We look among 13 crystals of space group P-4m2 for a density of 6.415 g/cm³ within 0.200 g/cm³, calculating one candidate after another with PBEsol in SIESTA. Candidates with their known mean atomic mass:

```
candidate    mean atomic mass (u)
InTlAs2                       117
MgGeP2                         40
MgHg3O4                        86
SiGeC6                         22
Si3Sn                          51
Ca3Hf3Pb2C2                   109
Hg4TeSeS2                     134
RbScNiN2                       43
VAlN2                          26
Al2CO                          20
Cd2TeSe                       108
Ca3Hf3Si2C2                    74
Si11Sn                         36
```

For crystals of space group P-4m2, earlier results link a higher mean atomic mass mostly to a higher density. The next candidate is picked accordingly.

1. Si3Sn comes first and yields 3.587 g/cm³.
2. Too low. Next is Cd2TeSe, whose mean atomic mass is higher (108 u). Result: 5.718 g/cm³.
3. Linear estimate from the last two results: mean atomic mass about 127 u. Closest remaining: Hg4TeSeS2 at 134 u, result 7.760 g/cm³.
4. By a straight line through the last two results, the target lies at a mean atomic mass of about 117 u, so InTlAs2 (117 u) is next: 6.570 g/cm³.

So this crystal is the one sought.